The aim here is to find, among 12 crystals of space group R-3m, one with a volume per atom of 13.35 Å³ to within 0.60 Å³. Each candidate is calculated in turn using PBE in the unnamed code.

The candidates and their known mean atomic mass are as follows.

| candidate | mean atomic mass (u) |
|---|---|
| Ge2Sn3 | 100 |
| NaFeO2 | 28 |
| Sc3Zn2GaO8 | 33 |
| Mo2SiC | 58 |
| Li2Pd3Se8S | 71 |
| Li4MnCo3O8 | 24 |
| Cu3Ir | 96 |
| NaBiS2 | 74 |
| TiWN2 | 65 |
| GeC | 42 |
| AlAgTe2 | 98 |
| GdYAs2 | 99 |

Among crystals of space group R-3m, earlier results indicate that the mean atomic mass and the volume per atom tend to rise together. This is used to guide the choice.

1. We begin with Li2Pd3Se8S, whose volume per atom comes out as 21.86 Å³.
2. The last result is too high, which points to a crystal with a lower mean atomic mass. For Sc3Zn2GaO8, with 33 u, we get 11.83 Å³.
3. A straight line through the last two results puts the target at a mean atomic mass of about 39 u. Of the remaining candidates, GeC (42 u) comes closest, and it gives 12.62 Å³.
4. From a linear estimate based on the last two results, the target lies at a mean atomic mass of about 50 u. Among those left, Mo2SiC is nearest (58 u) and gives 13.00 Å³.

It therefore matches the target of 13.35 Å³, and the search is complete.